Target: a density of 14.40 g/cm³ ± 0.03 g/cm³ for WMo (Cmme), by adjusting the biaxial strain in the (010) plane. Calculations: EAM, LAMMPS. Settings available for runs: -2, -1, 0, +1 and +2 %. Intermediate values are not covered.

The search begins at 0 %, with a result of 14.72 g/cm³. The value so far is too high. Since stretching a crystal usually lowers its density, the next setting is +1 %, which gives 14.55 g/cm³. From a linear estimate the target lies at about +1.9 %. Running at the nearest setting, +2 %, yields 14.39 g/cm³. With this result inside the tolerance, the search is complete.